The task here is to find the pressure at which Cu2Se (Pn-3m) has a density of 5.25 g/cm³, allowing 0.02 g/cm³ either way. The calculations use PBEsol in the unnamed plane-wave code. The settings at which I am able to carry out runs are 0, 1.5, 3 and 4.5 GPa.

The first run, at 0 GPa, gives 5.03 g/cm³. My result is too low at this point. Since pressure raises the density, the next setting should be 3 GPa. It gives 5.26 g/cm³.

The result is close enough to the target, so I end the search after two runs. An interpolation between the runs suggests that exactly 5.25 g/cm³ corresponds to about 2.87 GPa.